At which strain along [111] under uniaxial stress does the maximum zone-centre phonon frequency without LO shift of Si7Ge (P-43m) reach 488.81 cm⁻¹, within 0.70 cm⁻¹? Calculations with PBE in GPAW answer this. Values are available at -2, -1, 0, +1 and +2 %. Other settings have no entries.

At +2 %, the first run gives 487.35 cm⁻¹.

At the end setting of the first run, the value was too low. So the search can only move one way. 0 % comes next, with a result of 491.02 cm⁻¹.

By a straight line through the last two points, the target lies at about +1.2 %. Nearest setting: +1 %. Result: 489.21 cm⁻¹.

This matches the target of 488.81 cm⁻¹ within the tolerance. The search stops after three runs.